Selecting from films with (110) faces by ionisation energy

Among 11 films with (110) faces, the search looks for an ionisation energy of 5.281 eV, within 0.100 eV. Each candidate receives its own calculation with PBEsol in GPAW. Each candidate already has a calculated band gap from earlier work, listed here:

| candidate | crystal structure | film | band gap (eV) |
|---|---|---|---|
| SnC(110) | zinc blende | 8.9 Å, H-capped | 1.76 |
| Rb2NiF6(110) | Fm-3m | 5.9 Å | 1.81 |
| MgCdTe2(110) | I-42d | 11.4 Å | 1.88 |
| BC2N(110) | P222_1 | 7.7 Å | 0.64 |
| Rb2IBr(110) | P4/mmm | 17.7 Å | 3.99 |
| MgS(110) | rock salt | 3.7 Å | 2.12 |
| Pb3TeSe2(110) | P2/m | 3.8 Å | 0.24 |
| YVO4(110) | I4_1/amd | 10.1 Å | 2.73 |
| TlBr(110) | rock salt | 18.6 Å | 2.10 |
| CuI(110) | zinc blende | 18.9 Å | 1.38 |
| SiO2(110) | C222_1 | 8.7 Å | 5.20 |

The search relies on a trend from earlier results for films with (110) faces: where the band gap is larger, the ionisation energy is mostly higher as well. The first candidate is SnC(110). Its ionisation energy is 4.445 eV. That is too low, so the next candidate has a larger band gap: MgS(110), with a band gap of 2.12 eV. It gives 5.453 eV. A linear estimate from the last two results places the target near a band gap of 2.06 eV. The closest candidate left is TlBr(110), at 2.10 eV, which yields 5.217 eV. This crystal meets the target of 5.281 eV, so no further candidate follows.